Selecting one of the crystals that contain silicon by its band gap

Which of 12 crystals that contain silicon has a band gap of 4.6 eV, within 0.2 eV? We calculate the band gap with MS2 in VASP, one candidate at a time. These calculations start from structures relaxed with LDA. Known in advance: the mean atomic mass of each candidate. Here it is:

| candidate | structure | mean atomic mass (u) |
|---|---|---|
| Fe3Co3Si2 | R3m | 50.06 |
| Sc2Si2O7 | C2/m | 23.46 |
| Si2GeN4 | Pm | 26.40 |
| Sc2TiSiO7 | Cm | 25.26 |
| ZrSiO4 | P-4m2 | 30.55 |
| Ni3PtSi4 | R3 | 60.44 |
| Si2Ge2SnC | Imm2 | 55.36 |
| SiO2 | P4_12_12 | 20.03 |
| CoNiRuSi6 | Imm2 | 43.02 |
| CoNiSiGe | Pmc2_1 | 54.59 |
| SiGeO4 | P2_1 | 27.45 |
| CoNiIrSi6 | Imm2 | 53.15 |

Earlier results for crystals that contain silicon show that a higher mean atomic mass mostly goes with a smaller band gap. This guides the choice.

We calculate Fe3Co3Si2 first. It gives 0.0 eV. Too low. We move to a lower mean atomic mass and pick SiO2, whose mean atomic mass is 20.03 u. This gives 6.1 eV. A straight line through the last two results reaches the target at a mean atomic mass near 27.41 u. The closest candidate still left is SiGeO4 (27.45 u), which gives 4.5 eV. This is the crystal we wanted. It took three runs.